Which of 8 crystals with the rock-salt structure has a Fermi velocity of 13.160 ×10⁵ m/s, to within 0.300 ×10⁵ m/s? To answer this, the Fermi velocity is calculated with RPBE in Elk for one candidate at a time. The structures used here are those obtained from a previous relaxation with PBE. The following table lists the candidates together with their known mean atomic mass.

| candidate | mean atomic mass (u) |
|---|---|
| TiN | 30.9 |
| SiGe | 50.4 |
| SiSn | 73.4 |
| SiPb | 117.6 |
| CoSi | 43.5 |
| InSi | 71.5 |
| TiSi | 38.0 |
| AlP | 29.0 |

In earlier results for crystals with the rock-salt structure, the mean atomic mass and the Fermi velocity mostly rise together, those with a higher mean atomic mass having a higher Fermi velocity. This serves as a guide to the choice.

The first calculation, for InSi, gives a Fermi velocity of 11.980 ×10⁵ m/s. Being too low, this value points to a crystal with a higher mean atomic mass. SiSn, with 73.4 u, is calculated next and gives 12.579 ×10⁵ m/s. To raise the result, the search moves to a higher mean atomic mass, selecting SiPb (117.6 u). The value obtained is 13.027 ×10⁵ m/s. With this value, the crystal meets the target of 13.160 ×10⁵ m/s and the search is complete after three runs.